The target is a formation energy of −0.082 eV/atom for In4Sb3N (P-43m), within 0.010 eV/atom. The corresponding share of In replaced by Al is located by a sequence of PBE calculations in Quantum ESPRESSO. The set of settings at which runs are possible is limited to 0, 25, 50, 75 and 100 %.

At 25 %, the first calculation yields 0.037 eV/atom. The first result lies above the target, but the direction in which to proceed cannot be inferred from one run. At 0 %, the value is 0.121 eV/atom. The straight line through the two most recent results meets the target at roughly 60 %. At 50 %, the nearest setting that can be used, the calculation gives −0.028 eV/atom. A linear estimate from the last two runs gives about 68 %. Since 75 % is the nearest available setting, it is used next, yielding −0.084 eV/atom. Since this is within the tolerance, the search terminates here, having required four runs.